## Tuning the mean nearest-neighbour distance of Na9Sn4 (Cmcm) by biaxial strain in the (001) plane

Target: a mean nearest-neighbour distance of 3.1272 Å for Na9Sn4 (Cmcm), within 0.0008 Å. Parameter: biaxial strain in the (001) plane. Method: r2SCAN in the unnamed code. Only the settings 0, +1, +2 and +3 % can be run.

At +3 %, the calculated value is 3.1331 Å. Given that the present value is too high and that stretching a crystal usually moves its atoms apart, the appropriate next setting is +2 %. It gives 3.1290 Å. The result moved toward the target without reaching it, so the setting is taken further to 0 %, giving 3.1200 Å. Between 0 % and +2 % the result crosses the target, so +1 % is chosen next, giving 3.1252 Å. Settings +1 % and +2 % are adjacent among those available, and the target of 3.1272 Å lies between their results. Neither result is within the tolerance. The closest is that of +2 %, at 3.1290 Å. Linear interpolation between the two results reaches 3.1272 Å at about +1.5 %.

The following table lists all runs in chronological order.

| strain (%) | mean nearest-neighbour distance (Å) |
|---|---|
| 3 | 3.1331 |
| 2 | 3.1290 |
| 0 | 3.1200 |
| 1 | 3.1252 |